My goal was a mean nearest-neighbour distance of 2.608 Å for ThRu2Ge2 (I4/mmm), within 0.001 Å, by adjusting the strain along [110] under uniaxial stress. I did the calculations in the unnamed plane-wave code at the r2SCAN level. Runs are possible only at -0.8, 0, +0.8 and +1.6 %.

The first calculation was at 0 %. It came out at 2.611 Å.

The last result was too high, and since stretching a crystal usually moves its atoms apart, -0.8 % was the sensible next setting. That run gave 2.608 Å.

This meets the target of 2.608 Å within the tolerance, and I ended the search after two runs.